# Finding the biaxial strain in the (001) plane that gives SiC (rock salt) a desired volume per atom

The question addressed here is at which biaxial strain in the (001) plane the volume per atom of SiC (rock salt) reaches 8.314 Å³, within 0.020 Å³, and it is answered by PET-MAD-S 1.6 calculations in UPET. Calculations are available only at 0, +1, +2 and +3 %, so the answer can be given only in terms of these settings.

Starting at 0 %, the first run returns 8.208 Å³. The value obtained so far is too low, and since stretching a crystal usually gives it more volume, the next run was placed at +2 %, which gave 8.428 Å³. A linear estimate from the two latest runs gives about +1.0 % for the target, and the nearest available setting, +1 %, produces 8.317 Å³. This falls within the tolerance around the target of 8.314 Å³, so the search closes after three runs.